The aim is to find, among 12 crystals that contain phosphorus, one with a basal-plane lattice thermal conductivity at 300 K of 10.86 W/(m K) within 1.00 W/(m K). Candidates are calculated one at a time with PET-MAD-S 1.6 in UPET. From earlier calculations, the candidates have the following values of transverse speed of sound.

| candidate | transverse speed of sound (km/s) |
|---|---|
| Al3SbAsP (P3m1) | 3.2 |
| Ga3SbAsP (P3m1) | 2.8 |
| InSiP (R3m) | 3.0 |
| Ga5SbAsP3 (R3m) | 3.0 |
| AlGa5As2P4 (P3m1) | 3.3 |
| Al5Sb3P2 (R3m) | 3.0 |
| Al5SbAsP3 (R3m) | 3.6 |
| GaIn2As2P (I-4m2) | 2.4 |
| In5SbAsP3 (R3m) | 2.3 |
| In5Sb3P2 (R3m) | 2.0 |
| B5SbAsP3 (R3m) | 5.5 |
| Ga2InAsP2 (I-4m2) | 2.9 |

Previous calculations on crystals that contain phosphorus show a tendency for the basal-plane lattice thermal conductivity at 300 K to be higher when the transverse speed of sound is higher, and this informs the selection.

1. The search begins with GaIn2As2P. Its basal-plane lattice thermal conductivity at 300 K is calculated as 24.27 W/(m K).
2. As the value is above the target, In5SbAsP3 is tried next, having a lower transverse speed of sound (2.3 km/s). It yields 13.68 W/(m K).
3. The result exceeds the target, so the search turns to a lower transverse speed of sound. With In5Sb3P2, whose transverse speed of sound is 2.0 km/s, the value is 11.22 W/(m K).

This lies within the tolerance of the target, and the crystal is the one looked for. The search ends after three runs.